Using PBE in GPAW, we search for the pressure at which the Fermi velocity of TiCu (P4/nmm) equals 3.86 ×10⁵ m/s, give or take 0.02 ×10⁵ m/s. Since calculations could be done at 0, 4, 8 and 16 GPa only, the question must be answered among these values.

At 4 GPa, the starting point, the result is 3.77 ×10⁵ m/s. The value is below the target. With only one point we cannot tell the direction, so we try 16 GPa as well, which gives 4.03 ×10⁵ m/s. Drawing a straight line through the last two results, we expect the target near 8.2 GPa. We therefore run at 8 GPa, the closest available setting, and obtain 3.87 ×10⁵ m/s. The result is therefore acceptable and no further runs are needed.